The question is which of 15 crystals of two elements has an effective electron mass of 0.756 mₑ, within 0.030 mₑ. The effective electron mass is calculated with LDA in FLEUR, one candidate at a time. All structures used here had previously been relaxed with PBEsol.

Earlier calculations supply the band gap of the candidates, which the table below collects.

| candidate | structure | band gap (eV) |
|---|---|---|
| Na3P | P6_3/mmc | 0.37 |
| FeP2 | Pnnm | 0.37 |
| K2Te | antifluorite | 2.03 |
| CaTe | rock salt | 1.33 |
| AlAs | zinc blende | 1.36 |
| CdSe | wurtzite | 0.37 |
| PbF2 | Pnma | 4.15 |
| Ge3N4 | Fd-3m | 2.06 |
| CaCl2 | fluorite | 4.51 |
| ZrO2 | P4_2/nmc | 3.94 |
| CuCl | zinc blende | 0.53 |
| AlN | wurtzite | 4.14 |
| ZnS | P6_3mc | 2.00 |
| BAs | zinc blende | 1.12 |
| LiCl | rock salt | 6.22 |

The choice is guided by earlier results for crystals of two elements, in which the effective electron mass is mostly larger where the band gap is larger. The search starts with K2Te, which gives 0.281 mₑ. Since the result is too low, CaCl2 is taken next, with its larger band gap of 4.51 eV. It gives 0.752 mₑ. This crystal matches the target, and the search ends here.